**Searching crystals of space group R-3 for a wanted elastic constant C13**

The question was which of these 10 crystals of space group R-3 has an elastic constant C13 of 46.58 GPa, give or take 2.00 GPa. I ran the candidates one by one with SevenNet-l3i5+D3(BJ) in SevenNet 0.13.0.

Earlier calculations give the formation energy for each candidate:

```
candidate,formation energy (eV/atom)
Li8GeO6,-1.9977
Ba2Hf7Se16,-1.3720
La2ScAlO6,-3.5081
Ba2Hf7S16,-1.7521
LaTaPb2O6,-2.3695
ScInO3,-2.6119
SiSbTe3,-0.1118
LuAl3O6,-3.1688
Li2TaNbO6,-2.6137
Ba2Zr2Ti3O12,-3.1350
```

Earlier results for crystals of space group R-3 show that those with a higher formation energy mostly have a lower elastic constant C13. I used that to pick the next candidate.

La2ScAlO6 came first, with a result of 100.04 GPa.

The value was too high, so the next candidate needed a higher formation energy. Ba2Hf7S16 has -1.7521 eV/atom. Its result was 58.10 GPa.

A straight line through the last two results puts the target at a formation energy of about -1.2698 eV/atom. Of those left, Ba2Hf7Se16 comes nearest, at -1.3720 eV/atom. It gave 45.32 GPa.

That matches 46.58 GPa within the tolerance. This is the one. It took three runs.